Finding the strain along [100] under uniaxial stress that gives ZrSi2O6 (C222) the wanted transverse strain

Here's the question: at which strain along [100] under uniaxial stress does the transverse strain of ZrSi2O6 (C222) reach -0.39 %, to within 0.07 %? We answer it with PET-OMAD-S calculations in UPET 0.3.1. Our options for the calculation are -2, -1, +1 and +2 %. Any answer has to be one of these.

The first run, at -1 %, gives 0.36 %. With the value too high, and given that a crystal that is stretched in one direction usually shrinks across it, the next setting to try is +2 %. It gives -0.70 %.

Put a straight line through the last two results and it crosses the target around +1.1 %. The closest setting on offer is +1 %, which gives -0.34 %. Close enough to -0.39 %, and the search ends after three runs.

Now lining up the runs in the order they were made gives the following table.

\begin{tabular}{lr}
\hline
strain (\%) & transverse strain (\%) \\
\hline
-1 & 0.36 \\
2 & -0.70 \\
1 & -0.34 \\
\hline
\end{tabular}